Using LAMMPS and Vashishta, we look for the strain along [1-100] under uniaxial stress at which the calculated uniaxial stress of SiC (P3m1) equals -3.377 GPa, allowing a deviation of 0.700 GPa. For this task, the runs have been set up at -2, -1, +1 and +2 % and at no other settings.

Our first run is at +1 %, and it comes out at 3.251 GPa. Our current result is too high, and we know that more stretching needs more tensile stress. This tells us which side of the range to search, and the next run, with -2 %, gives -6.735 GPa.

If we draw a straight line through the two most recent results, it meets the target near -1.0 %. We therefore run at -1 %, the closest setting we can use, and get -3.371 GPa. The result is within the accepted tolerance, so we can stop.